Screening crystals that contain tantalum by formation energy

The search asks which of 15 crystals that contain tantalum has a formation energy of -2.57 eV/atom, within 0.10 eV/atom. The formation energy is calculated with PBE in Quantum ESPRESSO, one candidate at a time.

Earlier calculations give the mean nearest-neighbour distance of each candidate, and these values are listed in the following table.

```
candidate,structure,mean nearest-neighbour distance (Å)
Ta5AlC6,Pmmm,2.21
LuTaSi2O8,I-4,1.74
Ta4NbC5,R-3m,2.23
Cs4TaBiCl12,P-3m1,2.76
TiTa2WSi4,Pmm2,2.63
TaNb2VC4,R3m,2.19
TaNb3N4,Pmm2,2.21
TaNbO4,Cmmm,2.03
TaAl2Pt,I4/mmm,2.81
Ba2LaTaO6,R-3,2.20
TaNb2Co8Mo,P-4m2,2.49
Ta2Cd2O7,Fd-3m,2.06
Ta2NbRu3,P4/mmm,2.71
HfTi3TaN5,R3m,2.16
TaNbO5,Pmc2_1,1.86
```

Among crystals that contain tantalum, earlier results indicate that a larger mean nearest-neighbour distance mostly goes with a higher formation energy, so the search was steered by the mean nearest-neighbour distance of each candidate.

For TaNb2Co8Mo, the first crystal tried, the result is -0.10 eV/atom.

The result is too high. A crystal with a smaller mean nearest-neighbour distance is chosen next, namely LuTaSi2O8, with 1.74 Å, and the calculation gives -2.90 eV/atom.

A straight line through the last two results puts the target at a mean nearest-neighbour distance of about 1.83 Å. Of the candidates left, TaNbO5 comes closest, with 1.86 Å, and gives -2.70 eV/atom.

According to a linear estimate based on the last two results, a mean nearest-neighbour distance of about 1.94 Å should meet the target. Of the remaining candidates, TaNbO4 lies closest at 2.03 Å, and the calculation returns -2.55 eV/atom.

That result matches the target of -2.57 eV/atom, so this crystal is the one that was sought.